The mean nearest-neighbour distance of ZnHgSeS (P3m1) as a function of share of Se replaced by Te

The aim is to determine at which share of Se replaced by Te the mean nearest-neighbour distance of ZnHgSeS (P3m1) reaches 2.450 Å, within 0.002 Å. This is addressed with calculations at the PBE level in GPAW. Calculations are available only at 0, 25, 50, 75 and 100 %.

The search begins at 25 %, where the result is 2.458 Å.
The value lies above the target, but with only one point the direction in which to proceed is undetermined. A run at 75 % gives 2.479 Å.
The last two results, joined by a straight line, point to about 6 %. The nearest available setting is used, at 0 %, and gives 2.449 Å.
The result meets the target of 2.450 Å within the tolerance, so the search stops after three runs.